Search among crystals of three elements for a target minimum direct gap

Among 15 crystals of three elements, one with a minimum direct gap of 0.990 eV (tolerance 0.200 eV) is sought. Candidates are calculated one by one using PBEsol in the unnamed plane-wave code. Earlier calculations give the following values of formation energy for the candidates.

```
candidate           formation energy (eV/atom)
Al3Sb2As (Imm2)                        -0.2096
K3I2Cl (P-3m1)                         -1.7378
HfSi5N8 (R-3m)                         -1.0177
Cd6Se5S (P3m1)                         -0.5761
YAlO3 (R32)                            -3.1762
LiGaO2 (P4_12_12)                      -2.0557
ZnCr2O4 (I4_1/amd)                     -1.8949
ZrAl2O5 (Cmcm)                         -3.1573
ScBiO3 (R-3c)                          -2.3568
Mg2Pt3O8 (P6_3mc)                      -1.2461
BaPdO3 (P6_3/mmc)                      -1.5406
Si3CO8 (P1)                            -2.3474
MgHgS2 (P3m1)                          -0.8033
MgZn2O3 (P6_3mc)                       -1.8653
SnSiO4 (F-43m)                         -2.0080
```

Earlier results for crystals of three elements show that those with a higher formation energy mostly have a smaller minimum direct gap. This guides the choice of candidates.

ScBiO3 is calculated first and gives 2.071 eV. The result is too high. MgZn2O3, with a higher formation energy (-1.8653 eV/atom), follows and gives 1.309 eV. Linear estimate from the last two points: formation energy about -1.6595 eV/atom. The closest remaining candidate is K3I2Cl, at -1.7378 eV/atom, which yields 3.783 eV. The value for K3I2Cl went the wrong way, which shows that formation energy is not all that counts. The search proceeds. Since the result is above target, Al3Sb2As is chosen for its higher formation energy of -0.2096 eV/atom. It gives 1.064 eV. The value agrees with 0.990 eV within tolerance, which identifies this crystal as the one being searched for.